# Which of the crystals of four elements has the mean nearest-neighbour distance we are after?

The search is for one of 13 crystals of four elements with a mean nearest-neighbour distance of 2.37 Å, give or take 0.04 Å. Each candidate is calculated in turn with r2SCAN+rVV10 in the unnamed code.

The table below gives the mean atomic mass, which is known for all candidates:

```
candidate    structure  mean atomic mass (u)
GaNi4Sn2Sb      I4/mmm                    83
Sc2Ge2Se2S3       P3m1                    54
Al4B2Sb3N3        P3m1                    45
AlBSeC            P3m1                    32
AuPdSn6Bi2          C2                   143
HfSiSnC            R3m                    84
Ge4SnTe4Se         R3m                   100
HfTi2GeO8           Pm                    40
Na2GaCoO4         C2/m                    30
Y7ScIn4N12      I4/mmm                    54
TiTaMo2Te8        Pmm2                   120
Pb3TeSeS          P3m1                   143
LaAl2GaO6           R3                    36
```

For crystals of four elements, earlier results show that mean atomic mass and mean nearest-neighbour distance tend to rise together: a higher mean atomic mass mostly means a larger mean nearest-neighbour distance. We use this to pick the next candidate.

GaNi4Sn2Sb goes first, and its mean nearest-neighbour distance comes out at 2.49 Å.

The value lies above the target. A crystal with a lower mean atomic mass should help, so Y7ScIn4N12 (54 u) is next, giving 2.36 Å.

That settles it: this crystal is the one we were after.